**Searching crystals of space group Cmc2_1 for a wanted band gap**

Using SCAN in VASP 6.6.1, we calculate the band gap of 10 crystals of space group Cmc2_1, one at a time, until we find one at 5.525 eV within 0.200 eV. For the geometry, we relied on structures that had already been relaxed with r2SCAN. The table below lists the mean atomic mass of each candidate, which is already known.

| candidate | mean atomic mass (u) |
|---|---|
| Ni3PtSi4 | 60.4 |
| PdBi | 157.7 |
| Si2N2O | 20.0 |
| ScTaO4 | 48.3 |
| Ag5SbS4 | 78.9 |
| TaAlO4 | 45.3 |
| MgZnCd2O4 | 47.3 |
| Ag5PS4 | 69.9 |
| Pd2As | 95.9 |
| TaMo3As4 | 96.1 |

When choosing among crystals of space group Cmc2_1, it helps that a higher mean atomic mass has mostly gone with a smaller band gap in earlier results for such crystals. We let this guide the search. We begin with PdBi, which gives 0.000 eV. That is too low, so next we take a crystal with a lower mean atomic mass: Ni3PtSi4, whose mean atomic mass is 60.4 u. It gives 0.000 eV. We are too low, which points to a crystal with a lower mean atomic mass. With 20.0 u, Si2N2O fits, and it gives 5.564 eV. This is the crystal we were looking for.